### Using the biaxial strain in the (0001) plane to reach a given in-plane stress for ZrNbN2 (P-6m2)

For ZrNbN2 (P-6m2), which biaxial strain in the (0001) plane gives an in-plane stress of 4.920 GPa, to within 0.600 GPa? Calculations with r2SCAN, run in VASP 6.6.1, will tell us. The set of available settings is limited to -1, -0.5, +0.5 and +1 %.

A first run at +1 % yields 6.036 GPa. The value so far is too high. Since more stretching needs more tensile stress, the next setting should be +0.5 %, which gives 3.104 GPa. No available setting meets the target. The results for the neighbouring settings +0.5 % and +1 % bracket 4.920 GPa, yet both lie outside the tolerance. The best we can do is +1 %, which gives 6.036 GPa, and linear interpolation puts the target at roughly +0.81 %.